## Finding the share of As replaced by N that gives In4SbAs3 (Pmm2) a wanted density

Here we search for the share of As replaced by N that gives In4SbAs3 (Pmm2) a density of 5.80 g/cm³, within 0.07 g/cm³, using PET-MAD-S 1.6 in UPET 0.3.1. The choice is limited to 0, 33.3, 66.7 and 100 %, the only settings at which runs can be made.

We start at 66.7 % and get 6.31 g/cm³. We are too high, and a single run says nothing about the direction. So we also run at 33.3 %, which gives 5.96 g/cm³. Closer, but not there yet, so the next run goes on to 0 %: 5.59 g/cm³. Here the search ends without a match. The results for 0 % and 33.3 % bracket 5.80 g/cm³, but neither is close enough. The best available is 33.3 %, giving 5.96 g/cm³. Straight-line interpolation puts the target at about 19 %.